## Finding the biaxial strain in the (100) plane that gives ZnSiO3 (Ibam) the wanted volume per atom

Here we search for the biaxial strain in the (100) plane at which the volume per atom of ZnSiO3 (Ibam) equals 14.57 Å³ to within 0.01 Å³, using MACE-MPA-0 in MACE. We can only run the calculation at -2, -1, 0, +1 and +2 %.

The starting point is 0 %, with a result of 14.50 Å³. The value so far is too low. Since stretching a crystal usually gives it more volume, the next setting to try is +2 %, which gave 14.60 Å³. A linear estimate based on the last two runs gives about +1.4 %. The closest available choice is +1 %, which yields 14.57 Å³. This is close enough to the target of 14.57 Å³, and the search ends after three runs.